## Worked exercise: searching crystals that contain tin for a given minimum direct gap

The task is to find, among 13 crystals that contain tin, one whose minimum direct gap is 0.72 eV to within 0.06 eV. Each candidate is calculated in turn with LDA in GPAW. A relaxation with r2SCAN+rVV10 preceded these calculations and provided the crystal structures. For each candidate, the mean atomic mass is known in advance. It is listed here.

```
candidate   structure  mean atomic mass (u)
Sn2SeS         Pmc2_1                  87.1
Sn2SeS         Pmn2_1                  87.1
Sn4Te2SeS          Pm                 105.1
SnSe             Pnma                  98.8
Ge4SnTe4Se        R3m                  99.9
Sn4TeSe2S          Pm                  99.1
SnO            Pmn2_1                  67.4
MgSnS2         P4/nmm                  51.8
GeSnO2           P4mm                  55.8
Ge3SnTeSe3         Pm                  87.6
SrSnBr4        P4/nmm                  87.7
HfPt2SnS8        P2/m                  78.7
GeSnO4          P-3m1                  42.6
```

Since earlier results for crystals that contain tin show the minimum direct gap mostly falling as the mean atomic mass rises, we choose candidates with this in mind.

A calculation for GeSnO2 comes first and yields 1.81 eV. This is too high, so we turn to a crystal with a higher mean atomic mass: Sn2SeS (Pmc2_1), with 87.1 u. It gives 0.90 eV. The linear estimate from the last two results is a mean atomic mass of about 93.3 u. We take SnSe, whose mean atomic mass of 98.8 u is nearest, and obtain 0.82 eV. Too high. We therefore choose Ge4SnTe4Se, whose mean atomic mass is higher (99.9 u), and find 0.59 eV. We are below the target, so we move to Sn4TeSe2S, with a lower mean atomic mass of 99.1 u. Its result is 0.74 eV. This crystal meets the requirement, and we stop here after five runs.